The question addressed is at which share of S replaced by Se the band gap of BaAg2GeS4 (I-42m) comes to 0.92 eV, within 0.03 eV. It is answered with r2SCAN calculations in GPAW 26.7.0. Runs are restricted to 0, 25, 50, 75 and 100 %.

A value of 1.01 eV results from the initial run at 0 %. The first run was made at one end of the available settings, and its value was too high. Only settings on one side remain, so 50 % was run next. It gave 0.68 eV.

A linear estimate from the last two runs places the target at about 14 %. The run is made at 25 %, the nearest available setting, and gives 0.85 eV. No setting gives a result within the tolerance. The target of 0.92 eV lies between the results for the neighbouring settings 0 % and 25 %, but neither is close enough. The closest is 25 %, with 0.85 eV. A straight line between the two results reaches 0.92 eV at about 14 %.